The search covers 12 crystals that contain lutetium. The target is a band gap of 5.32 eV with a tolerance of 0.10 eV, and each candidate is calculated singly with HSE06@PBE in GPAW. The crystal structures were relaxed beforehand with PBE.

The candidates and their known mean atomic masses are listed below.

| candidate | structure | mean atomic mass (u) |
|---|---|---|
| LuTaO4 | P2/c | 69.99 |
| LuYGa2O6 | P4/mmm | 49.93 |
| LaLuGa2O6 | P4/mmm | 54.93 |
| La3LuO6 | P3m1 | 68.77 |
| LuYAl2O6 | P-3m1 | 41.38 |
| LuYSe2F2 | R-3m | 76.64 |
| CsRbLu2Se4 | C2/m | 110.53 |
| LaLuAl2O6 | Imm2 | 46.38 |
| Lu4S5O | Cm | 87.62 |
| Lu4S3O3 | Cm | 84.41 |
| LaLu2BiO6 | Pm | 79.38 |
| Lu2In3N5 | Immm | 76.44 |

In crystals that contain lutetium, the band gap and the mean atomic mass have mostly varied in opposite directions in earlier results. The search relies on this tendency when choosing candidates. Lu2In3N5 is calculated first. The result is 1.18 eV. The target lies above this value. The next crystal should have a lower mean atomic mass, and LuYAl2O6, at 41.38 u, is chosen. Its result is 5.35 eV. This crystal meets the target of 5.32 eV within the tolerance. Two runs were needed in total.